Out of 8 films that contain germanium, one is sought whose work function equals 3.465 eV within 0.060 eV. The work function is computed candidate by candidate with r2SCAN in VASP. Previous calculations have determined the mean nearest-neighbour distance of all candidates. The table gives these results.

| candidate | crystal structure | film | mean nearest-neighbour distance (Å) |
|---|---|---|---|
| Ca2GeSn(010) | Amm2 | 7.0 Å | 2.88 |
| TiTa2Si3Ge3(001) | C2 | 13.3 Å | 2.59 |
| TiNiSiGe(100) | Pmn2_1 | 3.8 Å | 2.40 |
| BaPtGe(001) | P2_13 | 6.7 Å | 2.61 |
| Si2GeSnC2(11-20) | P3m1 | 7.0 Å | 1.97 |
| Ge3C2(110) | Imm2 | 4.9 Å | 1.99 |
| SrGe2(11-20) | CdI2 type | 10.3 Å | 2.76 |
| WGe2(100) | I4/mmm | 8.3 Å | 2.63 |

In films that contain germanium, the work function and the mean nearest-neighbour distance have mostly varied in opposite directions in earlier results. The search relies on this tendency when choosing candidates.

First, TiTa2Si3Ge3(001) is examined. Its work function is 4.261 eV. Since the result is too high, a candidate with a larger mean nearest-neighbour distance is chosen. SrGe2(11-20) has a mean nearest-neighbour distance of 2.76 Å and gives 3.576 eV. A linear estimate from the last two results places the target near a mean nearest-neighbour distance of 2.79 Å. The closest remaining candidate is Ca2GeSn(010), at 2.88 Å. Its result is 3.466 eV. This crystal meets the target of 3.465 eV within the tolerance. Three runs were needed in total.